### Finding the pressure at which CdS (wurtzite) reached the change in volume per atom we wanted

The question was at which pressure the change in volume per atom of CdS (wurtzite) would reach -6.3 %, within 0.3 %, and we answered it with Stillinger-Weber calculations in LAMMPS. Only the settings 1.5, 3, 4.5 and 6 GPa are admissible for the calculations.

Our first try was at 3 GPa, which came out at -4.5 %. That was too high, and from one run we could not tell which way to move, so we ran a second one at 4.5 GPa. It gave -6.5 %. This was close enough to -6.3 %, so no further runs were needed.